# Locating the biaxial strain in the (0001) plane at which Ga4Se3S (P3m1) reaches the wanted minimum direct gap

We look for the biaxial strain in the (0001) plane that gives Ga4Se3S (P3m1) a minimum direct gap of 1.55 eV, to within 0.08 eV, using r2SCAN+D3(BJ) in GPAW. The only settings we can calculate are -4.5, -3, -1.5 and 0 %.

Starting point -1.5 %. Result: 1.77 eV.

Too high so far, and the direction is unclear from a single run. We add a run at -4.5 %: 2.62 eV.

The last change takes us further off. A run at 0 %, on the other side, yields 1.38 eV.

The search ends here without a setting that fits. Results for -1.5 % and 0 % lie on either side of 1.55 eV, and neither is close enough. Of the two, 0 % is closest, giving 1.38 eV. Interpolating linearly between them gives about -0.7 %.